Selecting from crystals of three elements by effective hole mass

Here the question is which of 9 crystals of three elements reaches an effective hole mass of 0.627 mₑ, within 0.050 mₑ. The candidates are calculated with MS0 in VASP, one at a time. We begin with what is already known. Earlier calculations provide the band gap for every candidate, and these values are collected here.

| candidate | structure | band gap (eV) |
|---|---|---|
| GeSiC2 | P3m1 | 2.13 |
| WMoSe6 | P4/n | 0.80 |
| HfTiSe4 | P2_1 | 0.47 |
| In3AsP2 | Imm2 | 0.62 |
| HfInAu | half-Heusler | 0.53 |
| Al3AsP2 | Imm2 | 2.04 |
| ScGaO3 | R-3c | 4.29 |
| LuGaO3 | R-3c | 4.31 |
| LiScO2 | P6_3/mmc | 4.41 |

For crystals of three elements, a larger band gap has mostly gone together with a larger effective hole mass in earlier results. We use this to decide which candidate to try.

The first candidate is Al3AsP2, with an effective hole mass of 0.380 mₑ. That is too low, so the next candidate should have a larger band gap: GeSiC2, at 2.13 eV. It gives 0.549 mₑ. Below the target: a larger band gap is needed, and ScGaO3, at 4.29 eV, gives 1.241 mₑ. After three runs, it is worth taking stock. The rule behind the search, together with the values computed so far, places the wanted band gap between 2.13 eV and 4.29 eV. None of the candidates left to try has a value in that interval, so the search stops at this point. Of the crystals computed, GeSiC2 came closest, at 0.549 mₑ.